The question addressed here was at which strain along [0001] under uniaxial stress the volume per atom of Zn3CdTe4 (P3m1) would equal 31.70 Å³ to within 0.01 Å³. It was answered with PBE calculations in CP2K 2026.2. The grid of settings comprised 0, +0.5, +1 and +1.5 % only.

Starting at +1 %, we obtained 31.62 Å³. The run so far had given a value that was too low. The next setting, +1.5 %, was taken on the side indicated because stretching a crystal usually gives it more volume. It yielded 31.71 Å³. The value was within the tolerance, and the search was complete after two runs. An interpolation of the results indicated that exactly 31.70 Å³ would be obtained at roughly +1.444 %.